A crystal with a density of 6.51 g/cm³, within a tolerance of 0.30 g/cm³, is sought among 13 crystals of space group P3m1 that contain nickel. Calculations are performed one crystal at a time, with MACE-MPA-0 in MACE. The candidates and their previously known mean atomic masses are as follows.

```
candidate     mean atomic mass (u)
Co3Ni2Pd                     66.77
AlNiRu                       62.25
AlNiCu                       49.74
InNi3CuAg                    77.05
FeCoNi                       57.82
AlNiRh                       62.86
Ni2Pt2MoSi4                  79.54
Ni2Pd5Si2Ge2                 77.36
Al3NiPt4                    114.99
CoNi2Ir3Si3                  93.03
Al2GaNi2                     48.21
Al4Co3Ni4                    47.23
NiIr2Ru                     136.05
```

In earlier results for crystals of space group P3m1 that contain nickel, the mean atomic mass and the density mostly rise together: a higher mean atomic mass goes with a higher density. This trend is used in selecting the next candidate. Starting with Ni2Pd5Si2Ge2, a value of 8.53 g/cm³ was obtained. To bring the value down, the search moved to a lower mean atomic mass: FeCoNi, with 57.82 u, gave 8.49 g/cm³. As the last result is too high, Al2GaNi2, with a lower mean atomic mass (48.21 u), was calculated next and gave 5.76 g/cm³. Joining the last two results by a straight line, the target corresponds to a mean atomic mass of approximately 50.85 u. The calculation for AlNiCu, the nearest remaining candidate at 49.74 u, gave 6.64 g/cm³. The target of 6.51 g/cm³ is thereby met within the tolerance, and this crystal is identified as the one sought.